Tuning the mean nearest-neighbour distance of HfC (rock salt) by varying the share of Hf replaced by Nb

At what share of Hf replaced by Nb does the mean nearest-neighbour distance of HfC (rock salt) reach 2.2556 Å, to within 0.0040 Å? We answer this with calculations using PET-OMAD-S in UPET. The runs are restricted to 0, 25, 50, 75 and 100 %, and no other settings can be used.

The first calculation is made at 100 % and gives 2.2260 Å. At the extreme setting the value is too low. With no setting further out to try, the search has to continue on the opposite side, and 50 % is the next candidate. Its result is 2.2578 Å. This result is close enough to the target, so no further runs are needed.